Share of Pb replaced by Sn as a handle on the Debye temperature of PbTe (rock salt)

Let's find, for PbTe (rock salt), the share of Pb replaced by Sn at which the Debye temperature is 183 K, allowing 2 K either way. The calculations are done with PET-OMAD-S in UPET. Here the choice is fixed in advance: a run is possible at 0, 25, 50, 75 and 100 % and at no other setting.

The first run, at 25 %, gives 169 K.
Since the value is below the target and one run doesn't show the direction, we add a second run at 75 %, which gives 182 K.
Close enough to 183 K, and the search ends after two runs.